We seek the share of Te replaced by Se at which NaSc2AgTe4 (P4/mmm) has a density of 5.65 g/cm³, to within 0.02 g/cm³, and we use r2SCAN in VASP to find it. Our calculations admit no settings other than 0, 25, 50, 75 and 100 %.

The first run, at 50 %, gives 5.47 g/cm³. The value falls short of the target, and one point alone gives no direction. We therefore run at 75 % and find 5.34 g/cm³. From a linear estimate through the last two points, the target lies at about 15 %. At 25 %, the closest available setting, the calculation gives 5.58 g/cm³. The last two runs, joined by a straight line, point to roughly 10 %. We choose 0 %, the nearest available setting, and find 5.69 g/cm³. No available setting meets the target of 5.65 g/cm³. It lies between the results for the neighbouring settings 0 % and 25 %, but both miss the tolerance. The search reports 0 % as the closest, with 5.69 g/cm³, and a linear interpolation places the target at about 9 %.

The following table lists every run described above, in the order in which it was made.

```
share replaced (%),density (g/cm³)
50,5.47
75,5.34
25,5.58
0,5.69
```